We look for a crystal with a minimum direct gap of 0.81 eV, within 0.20 eV, among 12 crystals that contain potassium, calculating one candidate after another with HSE06@PBE in GPAW. The structures used here come from an earlier relaxation with PBEsol, a different method from the one used for the values.

The candidates and their known values of mean atomic mass are these:

```
candidate                 mean atomic mass (u)
KNbO3 (cubic perovskite)                    36
KZnAs (P6_3/mmc)                            60
K2TaNbO6 (P4mm)                             45
KNaSeO4 (P-3m1)                             29
KSnSb (P6_3mc)                              93
K3IO (Pm-3m)                                52
K4AgAuSbAs (Cm)                             82
K6ICl5 (Cmmm)                               45
K2PtCl4 (P4/mmm)                            59
K2PbO3 (Cmcm)                               56
KHF2 (R-3m)                                 20
CsKSn2I6 (P4/mmm)                          117
```

For crystals that contain potassium, past results indicate that the mean atomic mass and the minimum direct gap tend to move in opposite directions. A higher mean atomic mass therefore points to a smaller minimum direct gap, which informs the next choice.

Beginning with K6ICl5, we obtain a minimum direct gap of 5.65 eV.

Since the value is above the target, a crystal with a higher mean atomic mass comes next. KSnSb, whose mean atomic mass is 93 u, yields 0.70 eV.

This crystal is the one the search set out to find.